Take 12 crystals that contain cadmium. We're looking for a volume per atom of 25.83 Å³, to within 0.70 Å³. We compute one candidate at a time, with SevenNet-l3i5+D3(BJ) in SevenNet. For each candidate we already know the mean atomic mass. Here it is:

| candidate | structure | mean atomic mass (u) |
|---|---|---|
| MgCd2HgS4 | Cm | 72.24 |
| MgCd3Te2Se2 | P3m1 | 96.83 |
| Cd2Br3Cl | Fmm2 | 83.33 |
| Cs3CdCl5 | I4/mcm | 76.49 |
| CdCl2 | P-3m1 | 61.10 |
| MgCdSe2 | P3m1 | 73.66 |
| ZnCdSe2 | P3m1 | 83.93 |
| CdI2 | R3m | 122.07 |
| InCdAgSe3 | Cm | 95.34 |
| ZnCd2Sn3O6 | Cm | 61.86 |
| CdSnO3 | R-3 | 55.82 |
| CdSnAs2 | I-42d | 95.24 |

Earlier results on crystals that contain cadmium tell us something. Mean atomic masses and volumes per atom mostly rise together there. A higher mean atomic mass points to a larger volume per atom. That guides the search.

The first run is CdSnAs2, and it gives 28.32 Å³. Above target. Next is ZnCdSe2, whose mean atomic mass is lower, at 83.93 u. We get 25.69 Å³. That is close enough to 25.83 Å³. We are done after two runs.